At which share of Sn replaced by Ni does the mean nearest-neighbour distance of SnO (single layer) come to 2.267 Å, within 0.020 Å? We answered this with PBE calculations in VASP. Only 0, 25, 50, 75 and 100 % are available as settings for the runs.

The run at 25 % gives 2.024 Å.

The value is too low, and one run does not show which way to go. A run at 50 % gives 1.975 Å.

The step was in the wrong direction. A run at 0 %, on the other side, gives 2.257 Å.

The result is close enough to 2.267 Å, so no further runs were needed.

The following table gives every run, in the order in which it was carried out.

```
share replaced (%)  mean nearest-neighbour distance (Å)
25                                                2.024
50                                                1.975
0                                                 2.257
```